Candidates from a set of 12 crystals of space group Cm are calculated one at a time with Stillinger-Weber in LAMMPS, until one shows a shear modulus of 26.66 GPa within 0.70 GPa. For each candidate, the mean nearest-neighbour distance is known from earlier calculations and appears in the table below.

| candidate | mean nearest-neighbour distance (Å) |
|---|---|
| Cd2Hg6SeS7 | 2.536 |
| Zn4Cd4Te7S | 2.620 |
| Zn2CdHg3Te3S3 | 2.504 |
| Zn5CdTeSeS4 | 2.408 |
| Zn5SeS4 | 2.358 |
| Zn2Cd2HgSeS4 | 2.436 |
| Zn3Cd3SeS5 | 2.408 |
| CdHg2S3 | 2.531 |
| Zn2Cd2HgSe4S | 2.492 |
| ZnCd4Te5 | 2.741 |
| Hg4TeSeS2 | 2.581 |
| ZnCd5SeS5 | 2.478 |

We rely on earlier results for crystals of space group Cm, in which a larger mean nearest-neighbour distance mostly accompanies a lower shear modulus, to select among the candidates. Starting with Zn2Cd2HgSe4S, we find a shear modulus of 29.74 GPa. This is too high, so we turn to a crystal with a larger mean nearest-neighbour distance: Cd2Hg6SeS7, with 2.536 Å, gives 27.08 GPa. This crystal is the one sought, and the search ends.